At which thickness of a film with (11-20) faces does the ionisation energy of Li2HCl (R-3m) come to 5.570 eV, within 0.020 eV? PBE calculations in CP2K were used to find out. The geometries used were taken from prior relaxations with PBEsol. The calculations could be set up at 5, 8.3, 11.6 and 15 Å and at no other settings.

The starting point was 8.3 Å. The result was 5.447 eV. The result fell short of the target, and a single run did not show which way to go. A second run at 11.6 Å gave 5.584 eV. That value lay within the tolerance, and the search was closed.